Which of 15 crystals that contain arsenic has a minimum direct gap of 0.52 eV, within 0.07 eV? We compute the minimum direct gap one candidate at a time with PBE+D3(BJ) in Quantum ESPRESSO. These calculations use structures relaxed with PBE. The known mean atomic mass of each candidate:

| candidate | mean atomic mass (u) |
|---|---|
| GaSb3As4 (R3m) | 91.84 |
| Al2AsP (P-4m2) | 39.96 |
| Al4SbAs2P (Pm) | 51.31 |
| SiSbAsO7 (P6_3) | 33.68 |
| Al3BAs4 (P-43m) | 48.93 |
| Cs2CuAsBr6 (Fm-3m) | 88.37 |
| Cs2CuAsCl6 (Fm-3m) | 61.70 |
| AuSn2AsO6 (Pmm2) | 60.53 |
| GaInAsP (R3m) | 72.61 |
| Al2AsP (R3m) | 39.96 |
| GaAl3As4 (R3m) | 56.29 |
| Ga3As2P (P3m1) | 65.00 |
| CaAs2O6 (P-31m) | 31.77 |
| Al3Ga2As3P2 (R3m) | 50.71 |
| Al2Ga3As3P2 (R3m) | 54.98 |

Earlier results for crystals that contain arsenic show that those with a higher mean atomic mass mostly have a smaller minimum direct gap, which guides the choice.

We start with GaInAsP, which gives 0.15 eV. Since the value is too low, we pick Ga3As2P with its lower mean atomic mass (65.00 u) and obtain 0.50 eV. This lies close enough to the target of 0.52 eV, which makes this crystal the answer.